Using MACE-MPA-0 in MACE, we calculate the elastic constant C11 of 9 crystals that contain gadolinium one at a time until one comes to 85.42 GPa, within 7.00 GPa. The formation energy of each candidate is known from earlier calculations and is listed below.

```
candidate,structure,formation energy (eV/atom)
GdAuSb2,P4/nmm,-0.678
GdCo2SiGe,I4mm,-0.707
GdZnTl,P6_3/mmc,-0.336
Gd2AlGaO6,R3,-3.002
SrGdCuO4,I4mm,-2.337
GdLuIn2,Heusler,-0.449
GdTlHg,P6_3/mmc,-0.322
GdGaO3,R3c,-2.775
LaGdGe2Sn2,I-4m2,-0.506
```

Earlier results for crystals that contain gadolinium show that those with a higher formation energy mostly have a lower elastic constant C11. This guides the choice of the next candidate.

We calculate GdLuIn2 first and obtain 57.83 GPa.

That is too low, so next we take a crystal with a lower formation energy: GdCo2SiGe, whose formation energy is −0.707 eV/atom. It gives 217.40 GPa.

From a straight line through the last two results, the target should lie at a formation energy of about −0.494 eV/atom. Among the remaining crystals, LaGdGe2Sn2 is closest with −0.506 eV/atom. Its result is 85.18 GPa.

This result is within the tolerance of the target value, so the search stops, having needed three runs.